## Looking through crystals that contain gold for a given maximum zone-centre phonon frequency without LO shift

I looked for a crystal among 10 crystals that contain gold whose maximum zone-centre phonon frequency without LO shift is 214.9 cm⁻¹, allowing 7.0 cm⁻¹ either way, using PET-OMAD-S in UPET on one candidate at a time. The mean nearest-neighbour distance of each candidate is known from earlier calculations:

```
candidate  structure  mean nearest-neighbour distance (Å)
Cu2AuBr3        P3m1                                 2.41
V3Au           Pm-3n                                 2.47
Au5Sb            R32                                 2.89
TlAu3IN         P3m1                                 2.37
ZnAu       CsCl type                                 2.71
HfZnAu2      Heusler                                 2.81
Cu2AuCl3        P3m1                                 2.25
CuAgAuSn        P3m1                                 2.59
HfAlAu2      Heusler                                 2.83
Cu2AuI3         P3m1                                 2.59
```

I rely on a trend seen in earlier results for crystals that contain gold: those with a larger mean nearest-neighbour distance mostly have a lower maximum zone-centre phonon frequency without LO shift.

The first candidate is V3Au, and its maximum zone-centre phonon frequency without LO shift comes out as 252.9 cm⁻¹. To bring the value down I go to a larger mean nearest-neighbour distance: CuAgAuSn at 2.59 Å gives 218.1 cm⁻¹. This is the crystal I was looking for.